Which of 9 crystals that contain phosphorus has a minimum optical phonon frequency of 86 cm⁻¹, within 5 cm⁻¹? We answer this by calculating one candidate at a time with LDA in VASP. We begin from values obtained in earlier calculations. The bulk modulus of each candidate is shown below.

```
candidate           bulk modulus (GPa)
B3SbAsP (Imm2)                  140.22
In5SbAs2P2 (I-4m2)               60.39
In3SbP2 (P3m1)                   59.67
Al2InP3 (I-4m2)                  83.22
Al2PN (R3m)                     118.12
GaIn2P3 (I-4m2)                  76.23
Al2AsP (Pmn2_1)                  82.26
B2PN (R3m)                      231.35
In3AsP2 (Imm2)                   67.22
```

The choice is guided by earlier results for crystals that contain phosphorus. In those, crystals with a higher bulk modulus mostly show a higher minimum optical phonon frequency.

The first calculation, for In3SbP2, gives 33 cm⁻¹. The value falls short of the target. A candidate with a higher bulk modulus is Al2InP3 (83.22 GPa), and its result is 86 cm⁻¹. Hence this crystal is the one we set out to find, and the search ends.